### A target formation energy among crystals that contain tantalum

Among 12 crystals that contain tantalum, we seek one with a formation energy of -0.6786 eV/atom, allowing a deviation of 0.0500 eV/atom. Each candidate is calculated separately with PBE, using VASP.

The table below shows the mean nearest-neighbour distance of every candidate, as known from earlier calculations.

| candidate | structure | mean nearest-neighbour distance (Å) |
|---|---|---|
| TaWGe2 | R-3m | 2.5920 |
| HfTi4Ta5Si6 | Amm2 | 2.6004 |
| HfTi2Ta3N6 | Pmm2 | 2.1748 |
| ZrTaC2 | P2/m | 2.2701 |
| TaNbCN | P-6 | 2.1098 |
| Ta4VC5 | I4/mmm | 2.1702 |
| TaNb3P4 | P1 | 2.5374 |
| TiTaCo2Si2 | P2_1/m | 2.3951 |
| ZrTa2SiO8 | P-4m2 | 2.0045 |
| Ti2TaAlRu4 | P4/mmm | 2.6723 |
| TaIr3O8 | Cmmm | 1.9990 |
| TiTaNb2 | P4mm | 2.8427 |

In earlier results for crystals that contain tantalum, a higher formation energy mostly appears together with a larger mean nearest-neighbour distance, and the search used this relation to decide which candidates to calculate.

For TiTaNb2, the first crystal tried, the result is 0.0366 eV/atom.

That result is too high, so the next candidate is a crystal with a smaller mean nearest-neighbour distance: TaWGe2, whose mean nearest-neighbour distance is 2.5920 Å. It gives 0.5000 eV/atom.

The result for TaWGe2 moved away from the target, against the rule of thumb, which shows that the mean nearest-neighbour distance is not all that matters. The search continues from here. Since the value lies above the target, the search moves to a smaller mean nearest-neighbour distance and takes Ta4VC5 (2.1702 Å), which yields -0.5918 eV/atom.

A straight line through the last two results puts the target at a mean nearest-neighbour distance of about 2.1367 Å. Of the candidates left, TaNbCN comes closest, with 2.1098 Å, and gives -0.7133 eV/atom.

This crystal is the one that was looked for, and the search stopped here.